## Adjusting pressure in Ag2SnPbO4 (P-6m2) until the volume per atom matches the target

Question for this entry: at which pressure does the volume per atom of Ag2SnPbO4 (P-6m2) come to 15.33 Å³ (within 0.06 Å³)? I answer it with r2SCAN runs in VASP. My runs have to be done at one of 0, 3, 6, 9 and 12 GPa.

The first run, at 0 GPa, gives 16.75 Å³. Result is too high. From physics, pressure lowers the volume per atom. Next I ran 3 GPa, and it gave 16.25 Å³. The last two runs, joined by a straight line, point to about 8.5 GPa. The closest I can take is 9 GPa, which gives 15.47 Å³. Closer, but not there yet. Going further in the same direction, 12 GPa gives 15.15 Å³. No setting hits the target. 9 GPa and 12 GPa are neighbours, and 15.33 Å³ lies between their results, but neither is within tolerance. The closest is 9 GPa with 15.47 Å³. A straight line between the two reaches 15.33 Å³ at about 10.3 GPa.